Here I looked for the share of Sr replaced by Ba that gives Sr2SnO4 (Cmce) a band gap of 2.780 eV, allowing a deviation of 0.010 eV. All runs used LDA in SIESTA. The crystal structures themselves had been relaxed beforehand with a different method, PBEsol. Keep in mind that we can only run the calculations at 0, 25, 50, 75 and 100 %, so the answer has to be one of those settings.

A first run at 100 % gives 2.574 eV. Starting at an extreme setting has a useful consequence here: the value was too low, so every remaining candidate lies on the same side. The next run used 50 % and returned 2.608 eV.

The value moved toward the target, though not far enough. Going further, to 25 %, gives 2.670 eV. The direction was right and the step too small, so the next run goes further, to 0 %, with the result 2.777 eV. That is within the tolerance, so the search stops here.